Finding the thickness of a film with (0001) faces that gives ZnSnO3 (R-3) its target minimum direct gap

The question for ZnSnO3 (R-3) is at which thickness of a film with (0001) faces its minimum direct gap reaches 2.07 eV, within 0.04 eV. We answer it with PBEsol calculations in VASP. The settings available for runs are 4.7, 9.4, 14 and 18.7 Å, and only those.

First up is 14 Å, giving 1.80 eV. This falls short of the target, but from one run the direction is unclear. A run at 9.4 Å gives 2.06 eV. The search ends here, since this is within the tolerance. Total: two runs.